## Which pressure gives HfGeO4 (P-4m2) the wanted minimum direct gap

I looked for the pressure that gives HfGeO4 (P-4m2) a minimum direct gap of 1.193 eV, allowing 0.020 eV either way. The calculations use LDA in GPAW. Before these calculations I relaxed the structures with PBE. The available runs cover 0, 4, 8 and 16 GPa and nothing in between.

The first run, at 0 GPa, gives 0.872 eV. My first run used a setting at one end of the available range, and the value came out too low. That left only the settings on one side. I ran 4 GPa next, and it gave 0.956 eV. From a straight line through the last two runs I expect the target near 15.3 GPa, so I go to 16 GPa, the closest available. The result is 1.195 eV. This result meets the target within the tolerance, and three runs were enough.